**Finding a crystal with a given density among crystals that contain tellurium**

The candidates are 13 crystals that contain tellurium. The goal is a density of 3.15 g/cm³, within 0.10 g/cm³. We calculate the density of one candidate after another, with PET-MAD-S 1.6 in UPET 0.3.1.

The mean atomic mass of each candidate is already known:

```
candidate         structure  mean atomic mass (u)
HgPb2Te2S              P3m1                 150.4
Sn2Te5                 C2/m                 125.1
La2BiTe            I4_1/amd                 153.6
Mg2Zn3Te4Se            Imm2                  83.4
ZnCd3Te4               Cmmm                 114.1
Rb2Te          antifluorite                  99.5
Pb2TeSe                P3m1                 155.2
ZnCd2HgTe2Se2            Pm                 113.0
GeSb2Te3Se              R3m                 111.1
Cd2Hg4Te3S3            P3m1                 125.5
HfW2SnTe8              C2/m                 140.5
Cd4Te2SeS                Cm                 102.0
K2HgSnTe2S2            Fmm2                  89.6
```

Earlier results for crystals that contain tellurium show that a higher mean atomic mass mostly goes with a higher density. We use this to choose. We begin with Pb2TeSe and get 6.37 g/cm³. That is too high. So a crystal with a lower mean atomic mass is next: Rb2Te, with 99.5 u. It gives 3.21 g/cm³. This is the crystal we were looking for.